### Finding the biaxial strain in the (001) plane that gives AlRu (CsCl type) the Drude plasma energy I want

Which biaxial strain in the (001) plane brings the Drude plasma energy of AlRu (CsCl type) to 8.02 eV, within 0.01 eV, can be answered with PBEsol calculations in the unnamed code, and that is what was done here. The calculations can only be done at -3, -2, -1 and 0 %, not at values in between.

A first calculation at 0 % comes out at 7.85 eV. The first run used the setting at the very end of the range, and its result was too low, so the search continued with the settings on the only side left, beginning with −1 %. It gave 7.94 eV. A straight line through the last two runs reaches the target at about −1.9 %. The nearest available setting is −2 %, which gives 8.02 eV. This is close enough to the target of 8.02 eV, and the search ends after three runs.

The table below lists every run from the steps above, in the order they were carried out.

| strain (%) | Drude plasma energy (eV) |
|---|---|
| 0 | 7.85 |
| −1 | 7.94 |
| −2 | 8.02 |